At which strain along [110] under uniaxial stress does the volume per atom of PbTe (rock salt) reach 35.005 Å³, within 0.010 Å³? Calculations with r2SCAN+SOC in the unnamed plane-wave code are used to find out. The available settings are limited to 0, +0.75, +1.5 and +2.25 %.

We start at +1.5 %, which gives 34.923 Å³.

So far the result is too low, and stretching a crystal usually gives it more volume. That points to +2.25 %, and the run there gives 35.002 Å³.

That falls within tolerance, which finishes the search in two runs.